The question is at which biaxial strain in the (0001) plane the density of Zn3SeS2 (P3m1) reaches 4.746 g/cm³, within 0.010 g/cm³. Calculations with PBEsol in Quantum ESPRESSO 7.5 answer it. Calculations are available only at -1.5, 0, +1.5 and +3 %, so the answer must be chosen from these settings.

At 0 %, the starting point, the result is 4.652 g/cm³. It is known that stretching a crystal usually lowers its density. The present value is too low, so the search moves to -1.5 % and obtains 4.747 g/cm³.

The result is within the tolerance, which ends the search after two runs. Interpolation between the runs puts the exact value of 4.746 g/cm³ at about -1.48 %.